The task is to find, among 12 crystals of space group P4/mmm that contain tungsten, the one with a Debye temperature of 434.3 K within 5.0 K. Calculations with PBEsol in VASP 6.6.1 treat the candidates one by one. The following table gives the volume per atom of each candidate from earlier calculations.

```
candidate  volume per atom (Å³)
Ti2CuW                     14.8
AlIr2W                     14.1
WMoSi4                     13.3
TaAl5CuW                   14.9
NbW3                       16.1
Al5RhW2                    14.8
MgPt2W                     15.3
Ti2AlW                     15.8
TaW2Mo3                    15.8
Ta3W                       17.1
Rh2WMo                     14.4
TiRu6W                     13.9
```

Among crystals of space group P4/mmm that contain tungsten, a larger volume per atom mostly goes with a lower Debye temperature, according to earlier results. The search uses this to choose candidates. The first candidate is Ti2CuW. Its Debye temperature is 339.0 K. Since the value lies below the target, the search picks TiRu6W, whose volume per atom of 13.9 Å³ is smaller. It gives 471.7 K. The last two results, joined by a straight line, point to a volume per atom of about 14.2 Å³. AlIr2W (14.1 Å³) lies nearest and gives 432.9 K. AlIr2W meets the target with 432.9 K, after three runs.